Problem: at which biaxial strain in the (010) plane does the volume per atom of BN (Fmm2) reach 8.56 Å³, within 0.03 Å³? Calculations with LDA in ABINIT answer this. At settings other than -3.6, -2.4, -1.2 and 0 %, no runs are possible.

A first calculation at 0 % yields 8.78 Å³. Here the value is too high. It is known that stretching a crystal usually gives it more volume, so -1.2 % is chosen next. The run gives 8.57 Å³. The search therefore ends here, after two runs, with a result close enough to 8.56 Å³.